This search goes through 8 films with (100) faces that contain phosphorus to find one whose work function is 4.72 eV, within 0.01 eV. Candidates are run one at a time with PBE in GPAW 26.7.0.

The table below lists the mean nearest-neighbour distance of every candidate, as known from earlier calculations.

| candidate | crystal structure | film | mean nearest-neighbour distance (Å) |
|---|---|---|---|
| Mn3BP2(100) | – | 8 Å, B at the surface | 2.171 |
| TaVP2(100) | Imm2 | 8.1 Å | 2.389 |
| MnP(100) | – | 8 Å, P at the surface | 2.294 |
| NbP(100) | I4_1md | 6.7 Å | 2.459 |
| Nb2AsP(100) | Imm2 | 6.8 Å | 2.487 |
| Co2ReWP2(100) | Pmn2_1 | 3.8 Å | 2.291 |
| TaAsP(100) | C2/m | 16.1 Å | 2.563 |
| Mn3AsP2(100) | – | 8 Å, As at the surface | 2.345 |

Earlier results for films with (100) faces that contain phosphorus show that those with a larger mean nearest-neighbour distance mostly have a smaller work function. This guides which candidate to try next. The first candidate is MnP(100), and its work function comes out as 4.84 eV. That is too high, so the next candidate has a larger mean nearest-neighbour distance: TaVP2(100), with 2.389 Å. It gives 4.71 eV. This is the crystal the search was looking for.